Target: a volume per atom of 25.3 Å³ for CaSe (rock salt), within 0.1 Å³, to be reached by adjusting the pressure. Runs use optB88-vdW in VASP. Runs are possible only at 0, 1.5, 3 and 6 GPa.

Run one is at 0 GPa and gives 26.0 Å³. Next run: 3 GPa, chosen because the value is too high and pressure lowers the volume per atom. It gives 24.7 Å³. A linear estimate from the last two runs points to about 1.6 GPa. The closest available setting, 1.5 GPa, gives 25.3 Å³. This is within the tolerance, so the search ends.